## Identification of a crystal with a given net spin moment per atom among films with (100) faces that contain germanium

This section searches 11 films with (100) faces that contain germanium for a net spin moment per atom of 0.266 μB within 0.050 μB, calculating one candidate at a time with PBEsol in Quantum ESPRESSO 7.5.

Earlier calculations provide the density of states near the Fermi level for all candidates. These values are collected below.

| candidate | crystal structure | film | DOS within 0.2 eV of the Fermi level (states/eV per atom) |
|---|---|---|---|
| LaCoAgGe2(100) | I-4m2 | 4.2 Å | 0.72 |
| TiVSiGe(100) | – | 7 Å, V at the surface | 0.77 |
| VGeO4(100) | Cmmm | 12.7 Å | 0.26 |
| MnAlGe(100) | P4/nmm | 3.8 Å | 0.82 |
| MgMnGe(100) | P4/nmm | 7.7 Å | 0.67 |
| SrFePdGe2(100) | I-4m2 | 8.5 Å | 0.66 |
| LaCoCuGe2(100) | I-4m2 | 8.3 Å | 0.73 |
| LaFeGe3(100) | I4mm | 8.6 Å | 0.68 |
| CoRuSiGe(100) | P2_1 | 9.3 Å | 0.59 |
| Mn2RuGe(100) | Ama2 | 6.1 Å | 1.02 |
| CaMn2Ge2(100) | I4/mmm | 3.9 Å | 0.76 |

Within films with (100) faces that contain germanium, those with a higher density of states near the Fermi level have in earlier results mostly shown a larger net spin moment per atom. The next candidate is chosen with this in mind.

1. The first candidate is LaCoCuGe2(100), whose net spin moment per atom comes out as 0.054 μB.
2. Too low a result calls for a higher density of states near the Fermi level. The candidate TiVSiGe(100), at 0.77 states/eV per atom, gives 0.266 μB.

With this result the search among the crystals is complete, after two runs.